Using ABINIT 10.8.3 with PBE, I searched for the pressure at which the lattice parameter c of InP (wurtzite) comes to 6.882 Å, within 0.004 Å. The runs are limited to the following settings: 0, 0.5, 1 and 1.5 GPa.

At 1 GPa the result is 6.872 Å. The value so far is too low. Since pressure usually shortens the lattice parameters, the next run goes to 0.5 GPa, which gives 6.890 Å. The target of 6.882 Å lies between the results for 0.5 GPa and 1 GPa, which are neighbouring settings, but neither result is within the tolerance. The closest is 0.5 GPa, with 6.890 Å. A straight line between the two results reaches the target at about 0.72 GPa.